Calculations (PBEsol, VASP 6.6.1) are used to find at which share of Se replaced by S the electron affinity of ZrSe2 (single layer) equals 5.322 eV, to within 0.005 eV. Calculations can be carried out at 0, 33.3, 66.7, 83.3 and 100 % and at no other settings.

A first run at 100 % gives 5.337 eV. Since the first run, at the outermost setting, came out too high, the search is confined to the settings on one side of it. The next run, at 66.7 %, gave 5.292 eV.

A straight line through the last two runs reaches the target at about 89 %. The nearest available setting, 83.3 %, gives 5.310 eV. No setting meets the tolerance. The target of 5.322 eV lies between the results for 83.3 % and 100 %, which are neighbouring settings, but neither result is close enough. The closest is 83.3 %, with 5.310 eV. A straight line between the two results reaches the target at about 91 %.